Searching among films with (100) faces that contain molybdenum for a target surface energy

The aim is to find which of 13 films with (100) faces that contain molybdenum has a surface energy of 2.739 J/m² within 0.080 J/m². Calculations with PET-MAD-S 1.6 in UPET 0.3.1 treat the candidates one after the other.

Earlier calculations give the following values of mean nearest-neighbour distance for the candidates.

| candidate | crystal structure | film | mean nearest-neighbour distance (Å) |
|---|---|---|---|
| WMoN2(100) | Pnnm | 4.9 Å | 2.093 |
| Nb3Mo4(100) | C2/m | 10.1 Å | 2.670 |
| WMo(100) | Cmmm | 7.9 Å | 2.650 |
| TaWMoSi6(100) | Fmm2 | 6.8 Å | 2.558 |
| WMo3N2(100) | Imm2 | 4.2 Å | 2.094 |
| WMoC(100) | Pca2_1 | 6.0 Å | 2.067 |
| Nb2WMo2(100) | C2/m | 6.5 Å | 2.640 |
| TiMo(100) | Cmmm | 4.7 Å | 2.587 |
| HfMoO5(100) | Pmn2_1 | 7.7 Å | 1.853 |
| IrMo(100) | Pmma | 11.1 Å | 2.647 |
| NbMoSi4(100) | Cmmm | 6.9 Å | 2.583 |
| Ti2Mo3(100) | C2/m | 12.7 Å | 2.612 |
| Al6CuIrMo(100) | I4mm | 6.0 Å | 2.454 |

In earlier results for films with (100) faces that contain molybdenum, crystals with a larger mean nearest-neighbour distance mostly show a higher surface energy. The search relies on this trend. We start with WMoN2(100) and obtain a surface energy of 1.985 J/m². This is too low, so we turn to a crystal with a larger mean nearest-neighbour distance: Al6CuIrMo(100), with a mean nearest-neighbour distance of 2.454 Å, gives 1.227 J/m². Al6CuIrMo(100) departs from the expected trend and moves the value away from the target. Other factors than the mean nearest-neighbour distance play a role, and the search continues. To bring the value up, we move to WMo(100), which has a larger mean nearest-neighbour distance (2.650 Å). Its result is 3.902 J/m². From a straight line through the two most recent results, the target corresponds to a mean nearest-neighbour distance of about 2.565 Å. The closest remaining crystal is TaWMoSi6(100) (2.558 Å), with a result of 2.208 J/m². A linear estimate from the last two results places the target near a mean nearest-neighbour distance of 2.587 Å. The nearest remaining candidate, TiMo(100) with 2.587 Å, yields 2.695 J/m². The crystal thus meets the target of 2.739 J/m², and no further candidate is needed.